**Search over biaxial strain in the (001) plane for a set mean nearest-neighbour distance in Ta3Mo (P4/mmm)**

This brief seeks the biaxial strain in the (001) plane that brings the mean nearest-neighbour distance of Ta3Mo (P4/mmm) to 2.8167 Å within 0.0007 Å, using EAM in LAMMPS 22 Jul 2025. The choice of setting is confined to -2.25, -1.5, -0.75 and 0 %.

The search starts at −1.5 %, which gives 2.8120 Å.

Because stretching a crystal usually moves its atoms apart, a value that is too low points towards −0.75 %. That setting yields 2.8169 Å.

That is close enough to 2.8167 Å, and the search finishes here.

For exactly 2.8167 Å, interpolation between the runs gives a setting of about −0.781 %.